Our aim was to locate the pressure at which AgSn2 (P6/mmm) has a volume per atom of 23.07 Å³, allowing a deviation of 0.10 Å³, and we did this through a series of PBE calculations in ABINIT 10.8.3. The set of settings we were able to run comprises 0, 2, 4 and 6 GPa and nothing else.

We began at 2 GPa and obtained 24.06 Å³. Since pressure lowers the volume per atom, and the value found so far was too high, the search shifted to 4 GPa, where the result was 23.36 Å³.

Because the last step was too short, we took the next one further in the same direction, to 6 GPa, and obtained 22.75 Å³. With the neighbouring settings 4 GPa and 6 GPa bracketing the target of 23.07 Å³ but neither result within the tolerance, the search concluded without success. Of the two, 4 GPa came nearest, at 23.36 Å³. Linear interpolation between them gives an estimate of about 5.0 GPa.